The task is to find, among 9 crystals that contain titanium, one with an elastic constant C44 of 92.04 GPa ± 3.00 GPa. The candidates are calculated one after another with r2SCAN in the unnamed plane-wave code. For each candidate, the table lists the formation energy obtained in earlier calculations.

<table>
<tr><th>candidate</th><th>structure</th><th>formation energy (eV/atom)</th></tr>
<tr><td>HfTiCO</td><td>P4/mmm</td><td>-1.81</td></tr>
<tr><td>TiO2</td><td>rutile</td><td>-3.32</td></tr>
<tr><td>TiCo2Si2</td><td>I4/mmm</td><td>-0.56</td></tr>
<tr><td>Ti5Se4</td><td>I4/m</td><td>-1.19</td></tr>
<tr><td>Ti3Ag</td><td>Cu3Au type</td><td>0.12</td></tr>
<tr><td>Zr2TiTaN4</td><td>P4/mmm</td><td>-1.67</td></tr>
<tr><td>Ti2V2Si4As3P</td><td>I4mm</td><td>-0.56</td></tr>
<tr><td>HfTiN2</td><td>P4/mmm</td><td>-1.89</td></tr>
<tr><td>TiTaMo</td><td>P3m1</td><td>-0.10</td></tr>
</table>

For crystals that contain titanium, earlier results suggest that a higher formation energy usually comes with a lower elastic constant C44, so the choice follows that trend.

The search begins with HfTiN2, and the result is 148.08 GPa.

Since the value exceeds the target, we turn to a crystal with a higher formation energy, Ti2V2Si4As3P (-0.56 eV/atom). Its result is 98.06 GPa.

The last value is too high. Choosing a higher formation energy leads to TiTaMo, with a formation energy of -0.10 eV/atom, which gives 90.23 GPa.

With a result this close to 92.04 GPa, this crystal is the one looked for, and the search is complete.